## Search over strain along [010] under uniaxial stress for a given density of Ge3SnO8 (Immm)

The aim of this series of runs is to find the strain along [010] under uniaxial stress at which the density of Ge3SnO8 (Immm) reaches 6.27 g/cm³, within 0.01 g/cm³. Each run is a PET-OMat-S+D3(BJ) calculation in UPET 0.3.1. Runs can be carried out at -0.8, 0, +0.8 and +1.6 % and at no other settings.

The search begins at +1.6 %, where the result is 6.16 g/cm³.

The value so far was too low, and since stretching a crystal usually lowers its density, the search moved to +0.8 %, which gave 6.20 g/cm³.

From a straight line through the previous two points, the target should lie at about −0.60 %. The run at −0.8 %, the closest setting available, returns 6.27 g/cm³.

As this lies within the tolerance of the target, the search ended at this point.